### A search over the strain along [1-100] under uniaxial stress for a given transverse strain of Al3InC3 (P-6m2)

Task: find the strain along [1-100] under uniaxial stress that gave Al3InC3 (P-6m2) a transverse strain of −0.23 %, to within 0.05 %. The calculations were done with PBEsol in VASP. The available settings were -1.5, -0.75, +0.75 and +1.5 %, and no calculations were made between or beyond them.

Starting at −1.5 %, we found 0.51 %. Given a value that was too high, and given that a crystal that is stretched in one direction usually shrinks across it, the search moved to +0.75 %. The calculation returned −0.25 %. The value was within the tolerance of the target, which ended the search. By interpolation, the setting for exactly −0.23 % was about +0.691 %.